**Finding a crystal with a given elastic constant C12 among elemental crystals**

The question was which of 11 elemental crystals reaches an elastic constant C12 of 24.5 GPa within 6.0 GPa, and we answered it by calculating one candidate at a time with PET-OMat-S in UPET.

For each candidate the volume per atom is already known from earlier calculations:

| candidate | volume per atom (Å³) |
|---|---|
| Na (bcc) | 36.9 |
| Ru (hcp) | 13.8 |
| Y (hcp) | 32.9 |
| Co (fcc) | 10.9 |
| Sr (fcc) | 54.9 |
| As (R-3m) | 22.6 |
| Ta (P6/mmm) | 18.7 |
| Cs (fcc) | 116.4 |
| Ag (bcc) | 17.9 |
| Cu (hcp) | 11.8 |
| Sn (diamond) | 36.8 |

Since elemental crystals with a larger volume per atom have mostly shown a lower elastic constant C12 in earlier results, the candidates are chosen with this in mind.

We started with Ru, which gives 171.6 GPa.

The value is above the target, and the next candidate therefore has a larger volume per atom. For Sr, with 54.9 Å³, the result is 10.2 GPa.

As this falls short of the target, we moved to Na, a crystal with a smaller volume per atom (36.9 Å³), which gives 7.4 GPa.

Against the rule of thumb, Na took the value further from the target, which shows that the volume per atom alone does not decide the outcome. The search went on. Since the result is too low, we chose Y, whose volume per atom is smaller at 32.9 Å³, and obtained 21.0 GPa.

With this the target of 24.5 GPa is met within the tolerance, and this crystal is the answer.